We look for the share of Sc replaced by Al that brings the lattice parameter b of YSc4N5 (C2/m) to 3.0069 Å (tolerance 0.0100 Å), calculating with PBEsol in VASP. The calculations can be run at 0, 25, 50, 75 and 100 % and at no other settings.

A first run at 0 % yields 3.2199 Å.

25 % is tried next and gives 3.1536 Å. It was the only direction left, because the first run used an extreme setting and its value was too high.

A straight line through the two latest runs hits the target near 80 %, so the next run is at 75 %. It gives 3.0343 Å.

The last step went the right way but not far enough, so the next run is at 100 %. It gives 2.9819 Å.

The search ends without a match. The target of 3.0069 Å falls between the results of the neighbouring settings 75 % and 100 %, and both miss it by more than the tolerance. 100 % comes closest, at 2.9819 Å. Linear interpolation puts the target near 88 %.

The runs discussed on this page are summarised in the table below, in the order they were made.

| share replaced (%) | b (Å) |
|---|---|
| 0 | 3.2199 |
| 25 | 3.1536 |
| 75 | 3.0343 |
| 100 | 2.9819 |